Calculations with PET-MAD-S 1.6 in UPET 0.3.1 were used to locate the biaxial strain in the (11-20) plane at which the volume per atom of CdHgTeS (P3m1) came to 30.38 Å³, within 0.03 Å³. Only the settings 0, +0.5, +1 and +1.5 % were available for the calculations.

At 0 %, the initial run resulted in 30.29 Å³. It is known that stretching a crystal usually gives it more volume. As the current value was too low, +1 % was tried next and yielded 30.58 Å³. Drawing a straight line through the last two points gave an estimate of about +0.31 %. The nearest available setting was +0.5 %, which gave 30.44 Å³. Although the target of 30.38 Å³ lay between the results for the neighbouring settings 0 % and +0.5 %, neither was within the tolerance, and the search therefore found no suitable setting. The best result was 30.44 Å³, for +0.5 %. Interpolating linearly between the two gave an estimate of about +0.30 %.

All runs described above are listed below in the order in which they were carried out.

| strain (%) | volume per atom (Å³) |
|---|---|
| 0 | 30.29 |
| 1 | 30.58 |
| 0.5 | 30.44 |